Finding the biaxial strain in the (001) plane that gives Zr2HfTiO8 (I-42m) a target mean nearest-neighbour distance

The question is at which biaxial strain in the (001) plane the mean nearest-neighbour distance of Zr2HfTiO8 (I-42m) reaches 1.992 Å, within 0.001 Å. This is answered by calculations with PBEsol in VASP. Apart from 0, +0.75, +1.5 and +2.25 %, no settings are accessible to the runs.

A first calculation was made at 0 %, giving 1.979 Å. The value so far is too low. Since stretching a crystal usually moves its atoms apart, the next run uses +0.75 %, which gives 1.985 Å. A linear estimate from the last two runs puts the target at about +1.62 %. The closest setting available, +1.5 %, was used and gives 1.991 Å. This falls within the tolerance, so the search is complete after three runs.